The aim was to find which of 15 films that contain phosphorus had an electron affinity of 4.2 eV, within 0.1 eV. The electron affinity was calculated with PBEsol in GPAW, one candidate at a time.

Before the search, the mean nearest-neighbour distance of each candidate was known from earlier calculations. The values were these.

| candidate | crystal structure | film | mean nearest-neighbour distance (Å) |
|---|---|---|---|
| Al5AsP4(100) | Imm2 | 5.8 Å | 2.36 |
| ZnSiP2(11-20) | P3m1 | 3.7 Å | 2.19 |
| BaPCl(010) | Cc | 4.7 Å | 2.53 |
| K4ZnAsP(11-20) | R3m | 8.5 Å | 2.77 |
| Al2B3P5(010) | Cm | 6.8 Å | 2.02 |
| Rb4PCl(100) | Pmn2_1 | 10.7 Å | 3.23 |
| Na3P(0001) | P6_3/mmc | 8.8 Å | 2.89 |
| Na3PS4(001) | I-43m | 6.9 Å | 2.34 |
| Al2InP3(100) | I-4m2 | 5.9 Å | 2.39 |
| Si2P2S(010) | Cmc2_1 | 12.5 Å | 2.18 |
| CdSnP2(11-20) | P3m1 | 6.2 Å | 2.47 |
| BP(110) | zinc blende | 11.2 Å | 1.93 |
| Al2AsP(11-20) | P3m1 | 7.9 Å | 2.36 |
| BaP2C(10-10) | R-3m | 4.5 Å | 2.01 |
| ZnSnP2(110) | I-42d | 8.0 Å | 2.38 |

In earlier results for films that contain phosphorus, those with a larger mean nearest-neighbour distance had mostly shown a smaller electron affinity. The candidates were selected on this basis.

First, Al2B3P5(010) was calculated, giving 4.8 eV. This was too high, so a crystal with a larger mean nearest-neighbour distance came next: ZnSiP2(11-20), with 2.19 Å. It gave 4.2 eV. With this result, the crystal that had been sought was found after two runs.